Question: which biaxial strain in the (001) plane gives Ta2NbW3 (Cmmm) a volume per atom of 16.66 Å³, to within 0.03 Å³? Runs with VASP 6.6.1 at the PBEsol level settle it. The possible settings are -2, -1, 0, +1 and +2 %, and no others.

The first run, at 0 %, gives 16.48 Å³.

The current value is too low. Stretching a crystal usually gives it more volume, so +1 % is the next choice, and it gives 16.65 Å³.

This lies close enough to the target of 16.66 Å³, and the search is complete after two runs.